We sought the pressure at which the lattice parameter c of Al4NiRhMo2 (R-3m) reaches 20.965 Å to within 0.020 Å, using MACE-MPA-0 calculations in MACE. Runs are available at 0, 4, 8 and 12 GPa and at no other settings.

The search started at 12 GPa, where the value obtained was 20.568 Å. The value obtained so far was too low. Since pressure usually shortens the lattice parameters, the next run used 8 GPa, which gave 20.683 Å.

The last two results, joined by a straight line, point to about -1.8 GPa. A calculation at the nearest available setting, 0 GPa, gave 20.951 Å. This meets the target: at 0 GPa, the value is 20.951 Å, reached after three runs.

The following table gathers every run mentioned in this section, arranged in the order in which each was made.

```
pressure (GPa)	c (Å)
12	20.568
8	20.683
0	20.951
```